The task is to find, among 10 crystals that contain indium, one whose minimum direct gap equals 1.35 eV within 0.10 eV. Calculations with r2SCAN in GPAW 26.7.0 are done one candidate at a time. The table below gives the formation energy of each candidate, taken from earlier calculations.

| candidate | structure | formation energy (eV/atom) |
|---|---|---|
| InBSbAs | R3m | 0.1066 |
| InBP2 | P-4m2 | -0.0295 |
| ScAl2InO6 | Cm | -2.9218 |
| AlIn3O6 | R-3 | -2.1203 |
| YSc2AlInN5 | Imm2 | -1.4027 |
| ScIn3N4 | Pm | -0.5378 |
| Sc2GaInS6 | P-6m2 | -1.3365 |
| Al3InO6 | R3 | -2.8533 |
| AlInCu2O4 | P2/m | -1.7184 |
| KInAg2F6 | Fm-3m | -1.9867 |

For crystals that contain indium, earlier results indicate that the formation energy and the minimum direct gap tend to move in opposite directions. This informs which candidate to try. The starting candidate is AlIn3O6. The value obtained is 2.37 eV. This is too high. The next candidate should have a higher formation energy. We take Sc2GaInS6, with a formation energy of -1.3365 eV/atom. It gives 0.51 eV. A linear estimate from the last two results points to a formation energy near -1.6905 eV/atom. The closest candidate left is AlInCu2O4, with -1.7184 eV/atom. Its value is 1.50 eV. A straight line through the last two results puts the target at a formation energy of about -1.6605 eV/atom. Of the remaining candidates, YSc2AlInN5 comes nearest, at -1.4027 eV/atom. It gives 1.38 eV. This is the crystal we were looking for.